At which biaxial strain in the (001) plane does the density of Pd2As (Cmc2_1) come to 10.397 g/cm³, within 0.010 g/cm³? This was determined from PET-MAD-S 1.6 calculations performed in UPET 0.3.1. Runs are available at -3.6, -2.4, -1.2 and 0 % and at no other settings.

The first run was performed at 0 % and gave 10.232 g/cm³. It is known that stretching a crystal usually lowers its density. With the current value too low, the search moved to −1.2 %, where the result was 10.319 g/cm³.

A linear estimate based on the last two runs places the target near −2.3 %. We therefore calculated at −2.4 %, the closest available setting, and obtained 10.392 g/cm³. With this value inside the tolerance, the search was concluded.

The runs set out above are listed again below, in the order in which they were completed.

```
strain (%),density (g/cm³)
0,10.232
-1.2,10.319
-2.4,10.392
```